The ionisation energy of 16 films that contain cadmium is calculated one candidate after another with PBE in VASP 6.6.1, until one is within 0.030 eV of 5.259 eV.

From earlier calculations, the mean nearest-neighbour distance of each candidate is known. The values are given in the following table.

\begin{tabular}{lrrr}
\hline
candidate & crystal structure & film & mean nearest-neighbour distance (Å) \\
\hline
CdTe(110) & zinc blende & 11.7 Å & 2.83 \\
ZnCd2Te3(11-20) & P3m1 & 6.9 Å & 2.73 \\
ZnCdO2(010) & Pmc2\_1 & 12.1 Å & 2.03 \\
Cd2TeSe(110) & – & 9 Å, Se at the surface & 2.70 \\
MgZnCd2Te4(010) & Cm & 11.5 Å & 2.74 \\
Zn4CdSeS4(11-20) & R3m & 3.9 Å & 2.30 \\
Cd2TeS(11-20) & R3m & 8.9 Å & 2.60 \\
Cd2HgTe3(100) & I-4m2 & 9.4 Å & 2.82 \\
CdO(110) & zinc blende & 7.3 Å & 2.16 \\
Zn4CdTeS4(010) & R3m & 6.0 Å & 2.36 \\
Zn4CdTe4S(100) & Imm2 & 8.7 Å & 2.53 \\
MgZn2CdTe4(010) & Cm & 4.5 Å & 2.64 \\
CdHg2S3(11-20) & P3m1 & 6.3 Å & 2.52 \\
BaCd2BiSb(11-20) & P3m1 & 9.9 Å & 3.03 \\
MgCd3Te2Se2(11-20) & P3m1 & 4.5 Å & 2.64 \\
ZnCdHgS3(11-20) & P3m1 & 8.2 Å & 2.41 \\
\hline
\end{tabular}

The choice was guided by earlier results for films that contain cadmium, in which a larger mean nearest-neighbour distance mostly comes with a lower ionisation energy.

The first candidate is Zn4CdTeS4(010), with an ionisation energy of 5.649 eV. The result is too high, so a crystal with a larger mean nearest-neighbour distance is chosen next: Zn4CdTe4S(100), with 2.53 Å. It gives 5.418 eV. Too high a value calls for a larger mean nearest-neighbour distance. The next candidate, Cd2TeS(11-20) with 2.60 Å, gives 5.557 eV. The result for Cd2TeS(11-20) moved away from the target, against the rule of thumb. The mean nearest-neighbour distance therefore does not determine the result alone. Because the result is too high, MgZnCd2Te4(010) is calculated next, as its mean nearest-neighbour distance of 2.74 Å is larger. It gives 5.378 eV. A straight line through the last two results puts the target at a mean nearest-neighbour distance of about 2.83 Å. Of the crystals left, CdTe(110) comes nearest, at 2.83 Å, and gives 5.271 eV. With this result the search is complete: this crystal is the one required.